**Setting the Poisson's ratio of CaS (rock salt) by pressure**

Target: a Poisson's ratio of 0.2471 for CaS (rock salt), within 0.0010. Setting: pressure. Method: PBEsol in VASP 6.6.1. The available settings are limited to 0, 1, 2, 3 and 4 GPa.

We start at 3 GPa, which gives 0.2420.

That is below the target, and a single run does not show which way to move, so a second run is made at 1 GPa. It gives 0.2300.

Drawing a straight line through the last two results puts the target near 3.9 GPa. We run the nearest available setting, 4 GPa, and get 0.2475.

This result is within tolerance, and the search is done.